Matching the effective electron mass to a target across crystals of three elements

One of 14 crystals of three elements is wanted whose effective electron mass is 0.281 mₑ within 0.020 mₑ. The effective electron mass comes from LDA runs in GPAW, one crystal per run. The candidates and their minimum direct gaps, as obtained in earlier calculations:

| candidate | minimum direct gap (eV) |
|---|---|
| ZnCd2Se3 (I-4m2) | 0.58 |
| AlSbO3 (P4mm) | 1.98 |
| HfSi2O6 (C222) | 5.03 |
| MgPbSe2 (R3m) | 1.50 |
| ScIn3O6 (R3) | 2.38 |
| Ga3AlAs4 (I-42m) | 0.82 |
| RbLiS (P4/nmm) | 2.99 |
| CaZrO3 (cubic perovskite) | 3.54 |
| Al4As3P (P-43m) | 1.21 |
| MgGeS3 (R-3) | 0.96 |
| Si3SnO8 (C2) | 3.49 |
| In2CdTe4 (I-4) | 0.75 |
| LiAlBr4 (Cmmm) | 2.28 |
| W2Se3S (P3m1) | 1.37 |

The minimum direct gap serves as a guide here, since earlier results for crystals of three elements show that a larger minimum direct gap mostly comes with a larger effective electron mass.

Starting with ZnCd2Se3, the effective electron mass comes out at 0.058 mₑ.

The result is below the target. We move to a larger minimum direct gap and take AlSbO3 (1.98 eV), which gives 0.324 mₑ.

Linear estimate: minimum direct gap ≈ 1.75 eV. Closest remaining candidate: MgPbSe2, at 1.50 eV. Result: 0.463 mₑ.

MgPbSe2 gives a result further from the target than its minimum direct gap would suggest. The minimum direct gap is not all that counts, and the search goes on. Since that is too high, In2CdTe4, with a smaller minimum direct gap of 0.75 eV, is next. Result: 0.078 mₑ.

A straight line through the last two results puts the target at a minimum direct gap of about 1.15 eV. Nearest among the rest is Al4As3P (1.21 eV), which gives 0.295 mₑ.

This crystal is the one sought, and the search ends here.